Target ionisation energy of BN (Fmm2): search over number of layers

Runs with rev-vdW-DF2 in VASP determine at which number of layers the ionisation energy of BN (Fmm2) comes to 5.867 eV, within 0.005 eV. No settings other than 1, 2, 3 and 4 layers are available for runs.

First run at 2 layers: 5.917 eV. This is too high, and one run does not show which way to go. A second run at 1 layer gives 5.973 eV. That step went the wrong way. Reversing to 3 layers gives 5.881 eV. Going further, to 4 layers, gives 5.866 eV. That is close enough to the target, so the search stops here.

Each run described above appears in the following table, in chronological order.

| layers | ionisation energy (eV) |
|---|---|
| 2 | 5.917 |
| 1 | 5.973 |
| 3 | 5.881 |
| 4 | 5.866 |